# Selection of a crystal from crystals that contain nickel for a set maximum atomic spin moment

Among 12 crystals that contain nickel, a crystal with a maximum atomic spin moment of 0.914 μB, to within 0.100 μB, was sought. Candidates were calculated one after another with revPBE, using FLEUR. The atomic positions and cell shapes were taken from an earlier relaxation with PBE.

For each candidate, the density of states near the Fermi level obtained in earlier calculations is listed in the table that follows.

| candidate | DOS within 0.2 eV of the Fermi level (states/eV per atom) |
|---|---|
| CoNi2Ru (F-43m) | 1.37 |
| MnCoNi2 (F-43m) | 1.39 |
| Mn3NiPdPt (Pmm2) | 0.46 |
| MnAlNi6 (P4/mmm) | 0.85 |
| Fe3NiPdPt (Pmm2) | 0.59 |
| Ni2Pd (CdI2 type) | 1.65 |
| CoNiPt2 (Cmmm) | 1.25 |
| Fe2CoNi (Cmmm) | 0.90 |
| CoNi2Pd (F-43m) | 1.21 |
| NiPdPt2 (Pmmm) | 1.52 |
| FeNiIr2 (P4/mmm) | 1.22 |
| NiAu (R-3m) | 1.27 |

Earlier work on crystals that contain nickel had shown a general tendency for a higher density of states near the Fermi level to accompany a smaller maximum atomic spin moment, and the search followed this tendency.

Starting with MnCoNi2, the calculation gave 3.166 μB.

As the value exceeded the target, the next candidate was Ni2Pd, whose density of states near the Fermi level was higher at 1.65 states/eV per atom. The result was 0.793 μB.

By a linear estimate from the two latest results, the target corresponds to a density of states near the Fermi level of about 1.64 states/eV per atom. The closest remaining candidate, NiPdPt2 at 1.52 states/eV per atom, yielded 0.869 μB.

With this result the search was complete, as the crystal met the target.